I am searching 10 crystals of space group Pm-3n for a density of 3.764 g/cm³, within 0.500 g/cm³, calculating one candidate at a time with PBE in the unnamed code.

The mean atomic mass is already known for every candidate and is listed below.

| candidate | mean atomic mass (u) |
|---|---|
| W3B | 140.6 |
| Os | 190.2 |
| Te | 127.6 |
| NaF | 21.0 |
| ScOs3 | 153.9 |
| I | 126.9 |
| CsBe3S3 | 36.6 |
| Ag | 107.9 |
| ZrMo3 | 94.8 |
| GaN | 41.9 |

Among crystals of space group Pm-3n, a higher mean atomic mass has mostly gone with a higher density in earlier results, so I let that guide the choice.

1. For NaF, the first candidate, the result is 1.666 g/cm³.
2. That is too low, so next is a crystal with a higher mean atomic mass: CsBe3S3, at 36.6 u. It gives 3.539 g/cm³.

Good enough: this crystal meets the target, and it took two runs.